**Dependence of the mean nearest-neighbour distance of In6As4PN (Pmm2) on biaxial strain in the (001) plane**

For In6As4PN (Pmm2), the aim is a mean nearest-neighbour distance of 2.486 Å within 0.002 Å, reached by varying the biaxial strain in the (001) plane. The runs use PBE in CP2K. Runs can be carried out at -2.4, -1.2, 0, +1.2 and +2.4 %, and at no other setting.

A first calculation at +2.4 % yields 2.513 Å. The value obtained so far is too high. Since stretching a crystal usually moves its atoms apart, the next run uses +1.2 %, which gives 2.504 Å. A linear estimate from the last two results places the target near −1.2 %. The closest setting available, −1.2 %, yields 2.487 Å. This is within the tolerance, and the search ends after three runs.